Goal of this workflow: a minimum direct gap of 1.365 eV (within 0.010 eV) for WMo3Se7S (single layer), reached by adjusting the biaxial strain in its plane. Each run is a PBE calculation in VASP 6.6.1. Calculations are possible at -2, -1, 0, +1 and +2 %, and at no other settings.

The first run, at -1 %, gives 1.522 eV.

Too high so far. A second run at -2 % will show which direction to take, and it gives 1.524 eV.

Since the value moved away from the target, we switch direction and calculate at +1 %, which gives 1.368 eV.

That is close enough to 1.365 eV, and the search ends after three runs.